Calculations with PBE0@PBE in GPAW 26.7.0 are used, one candidate at a time, to find which of 13 crystals that contain aluminium reaches a minimum direct gap of 6.6 eV, allowing 0.2 eV. The geometries are taken from an earlier relaxation carried out with PBEsol. The following table lists the candidates with the mean atomic mass of each, taken as known.

| candidate | structure | mean atomic mass (u) |
|---|---|---|
| Al2InAs2P | Cm | 58.27 |
| BaAl2SnO6 | I-42m | 40.60 |
| AlInO3 | R32 | 37.96 |
| Al2BAs3 | P3m1 | 48.26 |
| AlBiS3 | P2_1/m | 66.43 |
| Al2GaInSe6 | Pm | 71.23 |
| Ba2TaAlO6 | Fm-3m | 57.86 |
| Al2GaInSb4 | Pm | 90.69 |
| Al2CO | P-6m2 | 20.49 |
| Sr2TaAlO6 | P4/mmm | 47.92 |
| AlBN2 | Pmn2_1 | 16.45 |
| Al2GaAsP2 | Imm2 | 43.43 |
| Al5GaP6 | Pm | 32.54 |

Among crystals that contain aluminium, a higher mean atomic mass has generally gone together with a smaller minimum direct gap in earlier results, which helps to decide which candidate to try. The first candidate is Al2GaInSe6, with a calculated minimum direct gap of 2.5 eV. To bring the result up, a crystal with a lower mean atomic mass is needed, and Al2CO, with a mean atomic mass of 20.49 u, gives 3.6 eV. The value is too low, which points to a lower mean atomic mass. The next choice, AlBN2 at 16.45 u, yields 6.7 eV. The value is close enough to the target of 6.6 eV, so the search ends with this crystal.